Of 9 crystals of the CsCl type that contain palladium, I want the one whose transverse speed of sound is 2.158 km/s, within 0.040 km/s. Calculations with PET-OMAD-S in UPET 0.3.1 are done for one candidate at a time.

The following table gives the known mean atomic mass for every candidate.

\begin{tabular}{lr}
\hline
candidate & mean atomic mass (u) \\
\hline
GaPd & 88.1 \\
InPd & 110.6 \\
LiPd & 56.7 \\
LuPd & 140.7 \\
ScPd & 75.7 \\
AlPd & 66.7 \\
BePd & 57.7 \\
PdSi & 67.3 \\
CaPd & 73.2 \\
\hline
\end{tabular}

Earlier results for crystals of the CsCl type that contain palladium show that those with a higher mean atomic mass mostly have a lower transverse speed of sound. This guides the choice of the next candidate.

I start with CaPd, which gives 1.790 km/s. Below target. The next choice is LiPd, with a lower mean atomic mass of 56.7 u, giving 2.155 km/s. With this, the crystal that meets the target of 2.158 km/s is found, and the search ends.